We seek the pressure for which the band gap of La2TeS2 (I4/mmm) equals 1.92 eV within 0.03 eV. The calculations are done with G0W0@PBE using VASP. Before these calculations, all structures had been relaxed with PBEsol. Runs were possible only at the settings 0, 2, 4 and 6 GPa.

We begin at 4 GPa. The result is 1.54 eV.

This is too low. One run does not show which direction to go, so a second run is made at 0 GPa. It gives 1.91 eV.

This value meets the target of 1.92 eV within the tolerance. The search is complete.